For Si4GeC3 (P-43m), the strain along [111] under uniaxial stress is sought at which the uniaxial stress equals −2.330 GPa to within 0.500 GPa. Each run uses MACE-MPA-0 in MACE 0.3.16. The available settings are limited to -2, -1, +1 and +2 %.

At +1 %, the first run yields 2.543 GPa. The value so far is too high. Since more stretching needs more tensile stress, the next setting is −1 %, which gives −2.543 GPa. With this result inside the tolerance, the search is complete after two runs. By interpolation, the setting for exactly −2.330 GPa is about −0.92 %.